Calculations with MACE-MPA-0 in MACE are used to find which of 15 crystals that contain aluminium has a shear modulus of 46 GPa to within 4 GPa, treating one candidate at a time.

The following table gives, for each candidate, the formation energy taken from earlier calculations.

| candidate | structure | formation energy (eV/atom) |
|---|---|---|
| Al6CoRh3Ru2 | Pmmm | −0.8915 |
| ScAlGa3InN6 | Cm | −0.7027 |
| TiAl8CoNi4 | P2/m | −0.5316 |
| AlGaInP3 | Pm | −0.4130 |
| Al4Ag3 | C2/m | −0.0522 |
| Al7Co4Cu3 | P3m1 | −0.1047 |
| Al4InSbAs4 | Imm2 | −0.3497 |
| AlIn3SbAsP2 | Cm | −0.2406 |
| ZrAlSiC | P4/mmm | 0.1665 |
| Al5SbAs5P | Cm | −0.3568 |
| YAlGaN3 | Cm | −1.1615 |
| Sc4AlN5 | I4/m | −1.7425 |
| AlCuAgPt | Pmmm | −0.3793 |
| Hf3Ti3Al2Ni | Amm2 | −0.2781 |
| Eu2Al5GaPt2 | Amm2 | −0.7854 |

Earlier results for crystals that contain aluminium show that those with a higher formation energy mostly have a lower shear modulus. This guides the choice of candidates.

For Al5SbAs5P, the first candidate, the result is 22 GPa.

Because the result lies below the target, the choice falls on a crystal with a lower formation energy, namely ScAlGa3InN6 (−0.7027 eV/atom). The calculated value is 68 GPa.

The straight line defined by the two most recent results reaches the target at a formation energy near −0.5373 eV/atom. Accordingly, TiAl8CoNi4 is calculated next, its formation energy of −0.5316 eV/atom being the closest among those left. The result is 73 GPa.

With TiAl8CoNi4, the search moved away from the target rather than toward it, in contradiction to the rule of thumb. Evidently more than the formation energy is involved. The search is carried on from here. Since the value exceeds the target, the next candidate should have a higher formation energy. The calculation for AlCuAgPt, whose formation energy is −0.3793 eV/atom, gives 49 GPa.

This lies within the tolerance, and the crystal is accordingly the one being looked for.